## Which of the crystals of space group Cm that contain sulfur reaches the wanted formation energy

The aim here is to find which of 11 crystals of space group Cm that contain sulfur has a formation energy of −0.71 eV/atom within 0.02 eV/atom, calculating the formation energy with r2SCAN+D3(BJ) in VASP for one candidate at a time.

Earlier calculations give the volume per atom of every candidate, and these values are collected in the following table.

```
candidate      volume per atom (Å³)
Ga4Te2SeS                      26.6
Si2TeS3                        27.7
TiSnS4                         21.4
AlGa2In3Se3S3                  25.3
In6Se5S                        29.0
Zr2TeSeS2                      25.7
NbW3Se4S4                      19.6
Al8Se5S3                       23.7
TiMoS4                         18.2
TaMo3TeS7                      19.2
WMoTeS3                        19.9
```

Among crystals of space group Cm that contain sulfur, a larger volume per atom has mostly gone along with a higher formation energy in earlier results, which served as a guide in this search.

Starting with TiSnS4, the calculation yields −1.00 eV/atom. As the result falls short of the target, AlGa2In3Se3S3, with a larger volume per atom of 25.3 Å³, is calculated next and gives −0.72 eV/atom. This crystal meets the target within the tolerance and ends the search.